Suppose a shear modulus of 73.2 GPa is required, within 2.0 GPa. Which of 9 crystals of space group Imm2 provides it? We calculate candidates one at a time, using MACE 0.3.16 with MACE-MPA-0. Earlier calculations give the following values of mean nearest-neighbour distance for the candidates.

| candidate | mean nearest-neighbour distance (Å) |
|---|---|
| ZnAl2Ga2CdO8 | 1.967 |
| ZrTiCrN3 | 2.090 |
| BaAl2Ga2 | 2.843 |
| ZrSiGeSnO8 | 1.880 |
| TiNiS2 | 2.307 |
| HfTi2NbO8 | 1.962 |
| CoNi2Si3Ge3 | 2.399 |
| Hf2SeS3 | 2.571 |
| B3SbP2 | 2.029 |

Among crystals of space group Imm2, earlier results show that the shear modulus is mostly lower where the mean nearest-neighbour distance is larger. This rule guides the search. For CoNi2Si3Ge3, the first candidate, the result is 43.5 GPa. To bring the value up, the next candidate has a smaller mean nearest-neighbour distance: B3SbP2 (2.029 Å). It returns 62.6 GPa. As the value falls short of the target, the next candidate should have a smaller mean nearest-neighbour distance. This is HfTi2NbO8, at 1.962 Å, which gives 73.9 GPa. Here we have found the crystal in question, and no further run is needed.